Using MACE and MACE-MPA-0, a series of runs was performed on MnCoP (P-62m) to locate the share of P replaced by As at which its volume per atom equals 11.2 Å³ within 0.1 Å³. Calculations are available only at 0, 33.3, 66.7 and 100 %.

At 66.7 %, the initial calculation yields 12.6 Å³. The result lies too high, and one run alone does not indicate the direction of change. A second calculation at 33.3 % yields 12.0 Å³. The last step went in the right direction but not far enough, so the next run is at 0 %, which gives 11.2 Å³. This result is close enough to the target, within the stated tolerance, and the search ends at this point.